The aim is to find the biaxial strain in the (001) plane that brings the Drude plasma energy of AlRu (CsCl type) to 7.95 eV within 0.01 eV. We calculate this with PBEsol in VASP. We compute this quantity only at -3, -2, -1 and 0 %.

At 0 %, the calculation yields 7.85 eV. Because the first run sits at an extreme setting and its value falls short of the target, every remaining candidate lies on one side. The next run uses -2 % and yields 8.02 eV. The straight line through the two most recent points crosses the target at roughly -1.2 %. Running at -1 %, as close as the settings allow, gives 7.95 eV. With this value inside the tolerance around the target of 7.95 eV, the search concludes.